## Choice of share of Sr replaced by Ba for a set lattice parameter c of Sr2SnO4 (Cmce)

This entry seeks the share of Sr replaced by Ba at which Sr2SnO4 (Cmce) has a lattice parameter c of 5.885 Å. A deviation of 0.003 Å is accepted. The runs use r2SCAN in VASP 6.6.1. Only the settings 0, 25, 50, 75 and 100 % are available for runs.

At 75 % the result is 5.853 Å. This is too low. One run does not show which way to go. A second run at 50 % gives 5.833 Å. The search went the wrong way. Going to the other side, at 100 %, gives 5.885 Å. This lies within the tolerance, and the search ends.

The following table records each run described above, from first to last.

```
share replaced (%)  c (Å)
75                  5.853
50                  5.833
100                 5.885
```